Question: which of 11 films that contain silicon has a work function of 5.6 eV, within 0.1 eV? The work function is calculated for one candidate at a time, with PBEsol in VASP. Known mean nearest-neighbour distance values for the candidates, from earlier calculations:

| candidate | crystal structure | film | mean nearest-neighbour distance (Å) |
|---|---|---|---|
| ZrCuSi2(100) | P4/nmm | 7.3 Å | 2.4448 |
| MoSi2(100) | I4/mmm | 8.0 Å | 2.5449 |
| BeSiP2(11-20) | R3m | 5.4 Å | 2.1465 |
| BaSr2Si3(100) | – | 7 Å, Sr at the surface | 2.8446 |
| SiC7(11-20) | P3m1 | 4.0 Å | 1.4857 |
| V2Ni3Pt3Si3Ge(110) | – | 7 Å, V at the surface | 2.3580 |
| Y2AlSi2Sn(010) | C2/m | 8.3 Å | 2.7233 |
| WSiGe(110) | I4mm | 6.9 Å | 2.5414 |
| Hf2SiSn(010) | P2_1/m | 5.9 Å | 2.6375 |
| NiPt5Si3(010) | Amm2 | 22.5 Å | 2.3843 |
| AlIr2Si2(10-10) | P-3m1 | 3.6 Å | 2.3424 |

Choice of candidate uses a trend from earlier results: among films that contain silicon, those with a larger mean nearest-neighbour distance mostly have a smaller work function.

For WSiGe(110), taken first, the work function is 4.4 eV.

The result is below target. Next comes BeSiP2(11-20), whose mean nearest-neighbour distance is smaller at 2.1465 Å, and it gives 5.6 eV.

BeSiP2(11-20) meets the target with 5.6 eV, after two runs.